### Finding the share of Pb replaced by Sr that gives CsPbCl3 (cubic perovskite) the band gap we want

You wanted to know at which share of Pb replaced by Sr CsPbCl3 (cubic perovskite) has a band gap of 2.483 eV, to within 0.200 eV. I ran r2SCAN+D3(BJ) in VASP at several settings to find out. These calculations start from structures that had already been relaxed with r2SCAN. The setup allows runs at 0, 33.3, 66.7 and 100 %, but not at any other setting.

The first run, at 100 %, gave 5.749 eV. After the first result came back too high at an end of the range, the search could only go one way. 66.7 % was next in line and returned 4.984 eV. That went the right way but not far enough, so I went further, to 33.3 %. It gave 3.827 eV. Since the last step moved toward the target without reaching it, I continued to 0 % and got 2.471 eV. That was close enough, so the search ended after four runs. Interpolating between the runs, exactly 2.483 eV would be reached at about 0.3 %.